We search 9 crystals that contain indium for an elastic constant C11 of 287.58 GPa. The tolerance is 9.00 GPa. Candidates are calculated one at a time with SevenNet-0+D3(BJ) in SevenNet 0.13.0. The following table lists the volume per atom of the candidates. All values come from earlier calculations.

| candidate | volume per atom (Å³) |
|---|---|
| InSb3Te4Se2 (R3m) | 29.2 |
| ScInN2 (I4_1/amd) | 12.0 |
| In2BiSb (P-4m2) | 36.7 |
| Sc2GaInO6 (P-6m2) | 12.2 |
| GaInAs2 (R3m) | 25.7 |
| GaInO3 (R-3) | 11.4 |
| La2InFeO6 (R-3) | 13.2 |
| ScGa6InN8 (R-3m) | 10.1 |
| GaIn3Se3S (P3m1) | 27.5 |

For crystals that contain indium, volume per atom and elastic constant C11 tend to move in opposite directions. A larger volume per atom mostly means a lower elastic constant C11. This trend steers the search.

We calculate La2InFeO6 first. Its elastic constant C11 is 229.04 GPa. Too low. The next choice is ScGa6InN8, whose volume per atom is smaller, at 10.1 Å³. Its result is 341.20 GPa. Drawing a straight line through the last two results gives about 11.6 Å³ for the volume per atom. Of those left, GaInO3 (11.4 Å³) is nearest: 292.91 GPa. That crystal meets the target of 287.58 GPa. The search ends after three runs.